To find the biaxial strain in the (001) plane that brings the volume per atom of LuH2 (fluorite) to 10.364 Å³, within a tolerance of 0.020 Å³, a sequence of vdW-DF-cx calculations was run with SIESTA. Only the settings 0, +0.75, +1.5 and +2.25 % are accessible to the calculations, which restricts the comparison to these points.

The search begins at 0 %, where the result is 10.227 Å³.
The result so far was too low, and since stretching a crystal usually gives it more volume, the next run used +0.75 %, which gave 10.311 Å³.
On a linear estimate the target lies at about +1.22 %, and at +1.5 %, the nearest setting available, one obtains 10.397 Å³.
The search ended without a suitable setting. The target of 10.364 Å³ lies between the results for +0.75 % and +1.5 %, which are neighbours among the available settings, but neither falls within the tolerance. The closer of the two is +1.5 %, with 10.397 Å³, and a straight line between the two results reaches the target at about +1.21 %.